Target: a minimum direct gap of 2.25 eV, within 0.20 eV, for one of 15 crystals of two elements. Calculations are done one at a time with revPBE+D3(BJ) in CP2K. Relaxation of the structures was done separately, with PBEsol, before the runs listed here.

Listed below is the mean atomic mass of every candidate, known in advance.

```
candidate    structure  mean atomic mass (u)
GaN           wurtzite                 41.87
Si3N4           P6_3/m                 20.04
Al2O3             R-3c                 20.39
SiO2              Ima2                 20.03
CdS           wurtzite                 72.23
Ga2O3             C2/m                 37.49
SiC                R3m                 20.05
B6P               R-3m                 13.69
CdTe          wurtzite                120.00
AlP        zinc blende                 28.98
In2O3             Pbcn                 55.53
MgO           wurtzite                 20.15
In2O3             Pnma                 55.53
ZnO        zinc blende                 40.69
Al2O3             C2/m                 20.39
```

Choice of candidate uses a trend from earlier results: among crystals of two elements, those with a higher mean atomic mass mostly have a smaller minimum direct gap.

First candidate: MgO, with a minimum direct gap of 3.41 eV.

To bring the value down, ZnO is chosen (mean atomic mass 40.69 u, higher). Result: 0.79 eV.

The last two results, joined by a straight line, point to a mean atomic mass of about 29.24 u. Taking AlP, at 28.98 u, gives 3.28 eV.

Drawing a straight line through the two latest points gives a mean atomic mass of roughly 33.82 u. Ga2O3, with 37.49 u, is nearest and yields 2.37 eV.

This is the crystal that was looked for, so the search stops here.